Exercise: find the biaxial strain in its plane for which the mean nearest-neighbour distance of ReMo3S8 (single layer) equals 2.418 Å to within 0.002 Å. We use PBE, as implemented in CP2K 2026.2. Runs are possible only at the settings -1, 0, +1 and +2 %.

Start with a run at 0 %. This gives 2.406 Å. The value so far is too low. We know that stretching a crystal usually moves its atoms apart. This tells us which side to search. The next setting is +2 %, and it gives 2.421 Å. The target is enclosed by the runs at 0 % and +2 %. A run at +1 %, inside this range, gives 2.413 Å. Look at the neighbouring settings +1 % and +2 %. Their results bracket 2.418 Å. Both miss the tolerance. The best available choice is +2 %, at 2.421 Å. Interpolating linearly gives an estimate of about +1.6 %.